### Finding a crystal with a target effective hole mass among crystals of three elements

Suppose we need a crystal with an effective hole mass of 1.1 mₑ, within 0.1 mₑ, and we have 13 crystals of three elements to choose from. The effective hole mass is calculated with PBEsol in VASP, one candidate at a time.

Earlier calculations have already provided the band gap for every candidate, as shown in the table below.

```json
[
  {"candidate": "Ba2Bi2O5", "structure": "P2_1/c", "band gap (eV)": 1.904},
  {"candidate": "B2CS", "structure": "R3m", "band gap (eV)": 0.773},
  {"candidate": "Al4GaAs5", "structure": "I-4", "band gap (eV)": 1.342},
  {"candidate": "NbBiO4", "structure": "I4_1/amd", "band gap (eV)": 2.706},
  {"candidate": "Sc4GaN5", "structure": "C2/m", "band gap (eV)": 0.319},
  {"candidate": "MgZnO2", "structure": "P6_3mc", "band gap (eV)": 1.624},
  {"candidate": "CsGeF3", "structure": "R3c", "band gap (eV)": 4.096},
  {"candidate": "Al5In3Sb8", "structure": "Cm", "band gap (eV)": 0.700},
  {"candidate": "LuAlP2", "structure": "P3m1", "band gap (eV)": 1.509},
  {"candidate": "AlCuS2", "structure": "R-3m", "band gap (eV)": 1.341},
  {"candidate": "Zn3Al2S6", "structure": "R3", "band gap (eV)": 2.586},
  {"candidate": "TaVO5", "structure": "Cm", "band gap (eV)": 1.617},
  {"candidate": "Ca2In2O5", "structure": "C2/c", "band gap (eV)": 1.035}
]
```

Earlier work on crystals of three elements shows a trend that helps here, since a larger band gap tends to come with a larger effective hole mass. Following this trend, we can pick the next candidate more sensibly.

Our first choice is MgZnO2. Its effective hole mass turns out to be 0.7 mₑ. The result is too low. Following our rule, we turn to Zn3Al2S6, which has a larger band gap of 2.586 eV, and obtain 1.1 mₑ. This crystal therefore meets the target of 1.1 mₑ within the tolerance, and the search stops after two runs.